We search 12 films with (10-10) faces for an ionisation energy of 4.77 eV, allowing 0.05 eV. The ionisation energy of each candidate is computed separately with r2SCAN in GPAW 26.7.0.

Earlier calculations give the band gap of each candidate:

```
candidate        crystal structure              film  band gap (eV)
ZnSe(10-10)                 P6_3mc             6.9 Å          2.092
BeS(10-10)                wurtzite             8.9 Å          4.045
GaSb(10-10)               wurtzite            11.4 Å          0.680
ZnTe(10-10)                 P6_3mc            11.1 Å          1.760
Ga6SbAs5(10-10)               P31m            12.1 Å          1.326
InSb(10-10)               wurtzite            11.9 Å          0.837
MgTe(10-10)                 P6_422            14.2 Å          2.101
Ge3Sn(10-10)                 P-3m1   7.2 Å, H-capped          0.843
SiC(10-10)                wurtzite  13.4 Å, H-capped          3.013
ZnPbSeS(10-10)              P6_3mc             3.4 Å          1.749
Cs3BrCl2(10-10)              P-3m1             8.6 Å          4.189
AlP(10-10)                wurtzite             6.7 Å          2.192
```

Candidates are chosen using a trend seen in earlier results for films with (10-10) faces. Those with a larger band gap mostly show a higher ionisation energy. We begin with SiC(10-10), which gives 5.11 eV. This is too high, so the next candidate has a smaller band gap: AlP(10-10), with 2.192 eV. It gives 6.00 eV. Against the rule of thumb, AlP(10-10) took the value further from the target. The band gap alone does not decide the outcome, and we go on. Since the value is above the target, we turn to GaSb(10-10), with a smaller band gap of 0.680 eV. It returns 4.69 eV. Linear estimate from the last two results: a band gap of about 0.772 eV. The nearest remaining candidate, InSb(10-10) at 0.837 eV, gives 4.76 eV. This is within the tolerance, so this crystal is the one sought.